Our question concerns Ba2TiSnO6 (P4/mmm): what biaxial strain in the (001) plane brings its density to 6.67 g/cm³, give or take 0.01 g/cm³? To find out, we run rigid-ion Morse calculations in LAMMPS. The set of possible settings is fixed: runs can be made at -1, -0.5, 0, +0.5 and +1 %, but not at any other value.

The first calculation, at 0 %, yields 6.64 g/cm³.

Our current result is too low, and we know that stretching a crystal usually lowers its density. This tells us which side of the range to search, and the next run, with -1 %, gives 6.71 g/cm³.

If we draw a straight line through the two most recent results, it meets the target near -0.43 %. We therefore run at -0.5 %, the closest setting we can use, and get 6.67 g/cm³.

Since the value now falls within the tolerance, no further runs are needed, and the search finishes after three runs.